The goal was to identify which of 9 crystals that contain tin has a minimum direct gap of 2.477 eV to within 0.090 eV. For this purpose, the minimum direct gap was calculated with WC in FLEUR, one candidate after another. The crystal structures used in these calculations had been relaxed beforehand with r2SCAN. Each candidate's mean atomic mass was known beforehand and is given in the table below.

| candidate | structure | mean atomic mass (u) |
|---|---|---|
| KSnP | P6_3mc | 63 |
| NaSn2BiO6 | P4/mmm | 57 |
| MgCdSn2P4 | I-4 | 62 |
| Sn2PbTe3 | P-3m1 | 138 |
| Cs2SnCl6 | Fm-3m | 66 |
| Sr2ZrSnO6 | Fm-3m | 48 |
| Sn3As4 | P-43m | 94 |
| Ba2TiSnO6 | P4/mmm | 54 |
| NaLaSn2O6 | P4/mmm | 50 |

Among crystals that contain tin, earlier results indicate that a higher mean atomic mass is mostly accompanied by a smaller minimum direct gap. This relation was used to select the next candidate. For the first candidate, Sn3As4, we obtain a minimum direct gap of 0.488 eV. The value falls short of the target, and we therefore selected NaLaSn2O6, whose mean atomic mass of 50 u is lower. Its calculation gives 2.240 eV. As the value lies below the target, the search continued with Sr2ZrSnO6, which has a lower mean atomic mass of 48 u and gives 4.079 eV. With the aim of reaching 2.477 eV, the search was guided by a rule that, together with the values computed so far, narrows the mean atomic mass of the wanted crystal to between 48 u and 50 u. Since no candidate left untried has a mean atomic mass in this window, the search stops at this point. In three runs, the nearest value was 2.240 eV, found for NaLaSn2O6.